The question considered here is which of 10 crystals that contain niobium has a density of 7.42 g/cm³, within 0.20 g/cm³. The density is calculated for one candidate at a time with r2SCAN in VASP 6.6.1.

The mean atomic mass is already known for each candidate and is listed below:

| candidate | structure | mean atomic mass (u) |
|---|---|---|
| HfNbAlC | P6_3mc | 77.60 |
| NbVCN | P-6m2 | 42.47 |
| Zr2NbWC4 | C2/m | 63.40 |
| Hf2Nb2CN3 | R-3m | 74.60 |
| NbV3Rh12 | Im-3m | 92.54 |
| HfNbCN | P3m1 | 74.35 |
| YNbPb2O6 | P4/mmm | 69.22 |
| NbCuO3 | R-3c | 40.89 |
| Nb3V2CN4 | Amm2 | 44.86 |
| NbPb2BiO6 | I4/m | 81.23 |

Within crystals that contain niobium, earlier calculations show that a higher density mostly accompanies a higher mean atomic mass. Candidates are chosen with this in mind.

1. The first calculation concerns NbPb2BiO6, and the result is 9.01 g/cm³.
2. Since the value is too high, YNbPb2O6 is calculated next, its mean atomic mass (69.22 u) being lower. The result is 7.81 g/cm³.
3. The last two results, joined by a straight line, suggest a mean atomic mass of about 65.32 u. Among the candidates not yet calculated, Zr2NbWC4 (63.40 u) is closest. It gives 8.94 g/cm³.
4. The outcome for Zr2NbWC4 departs from what the mean atomic mass would suggest, moving away from the target. With this in mind, the search is continued. Since the value is too high, Nb3V2CN4 is calculated next, its mean atomic mass (44.86 u) being lower. The result is 7.38 g/cm³.

Its value lies within the tolerance, and this crystal is accordingly the one that was sought. The search required four runs.